Search over 12 crystals of space group P3m1 for an elastic constant C33 of 74.70 GPa, within 10.00 GPa. One MACE-MPA-0 calculation per candidate, run in MACE. The table lists the volume per atom of each candidate, taken from earlier calculations.

| candidate | volume per atom (Å³) |
|---|---|
| ZnCd2HgO4 | 16.17 |
| CoRhRu | 13.19 |
| Al2CoCu | 13.35 |
| Cd2Hg2SeS3 | 27.66 |
| Li2ZnSi3 | 15.73 |
| BeCd5Se3S3 | 25.96 |
| CuRu | 13.14 |
| ZnCdHgSe3 | 28.23 |
| Co7SiGe | 11.14 |
| SrPbO3 | 15.56 |
| CoNiPd | 12.67 |
| Al6As5P | 23.03 |

Among crystals of space group P3m1, a larger volume per atom has mostly gone with a lower elastic constant C33 in earlier results. The search uses this to pick candidates.

Run 1, Al6As5P: 163.31 GPa. Too high, so a crystal with a larger volume per atom is next: Cd2Hg2SeS3 (volume per atom 27.66 Å³). It gives 79.56 GPa. That is within the tolerance around the target of 74.70 GPa, so this crystal is the answer. The search took two runs.